### Searching among crystals that contain aluminium for a target band gap

We search 16 crystals that contain aluminium for one with a band gap of 1.557 eV to within 0.200 eV. Candidates are calculated one after another using G0W0@LDA in ABINIT. Relaxation of the crystal structures had been carried out earlier, with PBEsol. The following table gives the mean atomic mass, which is known for all candidates.

```
candidate	mean atomic mass (u)
Sc2AlN3 (P-3m1)	26
MgAl2C2 (P-3m1)	20
TaAlO4 (Cmmm)	45
Al2GaSb3 (P3m1)	81
Al2SbAs (P3m1)	63
AlGa2AsP2 (P3m1)	51
Al3Sb2As (P3m1)	67
Al2GaAs3 (P3m1)	58
GaAlP2 (P-4m2)	40
AlN (P6_3/mmc)	20
Al2GaP3 (P3m1)	36
YAlGaN3 (P3m1)	38
AlGa2N3 (P3m1)	35
AlIn2N3 (P3m1)	50
AlN (zinc blende)	20
TaAlO4 (P-4m2)	45
```

In crystals that contain aluminium, as earlier results show, those with a higher mean atomic mass mostly have a smaller band gap. The search is directed accordingly.

We start with AlGa2AsP2, which gives 2.030 eV. This is too high, so a crystal with a higher mean atomic mass comes next: Al2GaAs3, whose mean atomic mass is 58 u. It gives 1.634 eV. This crystal matches the target of 1.557 eV within the tolerance and is the one that was looked for.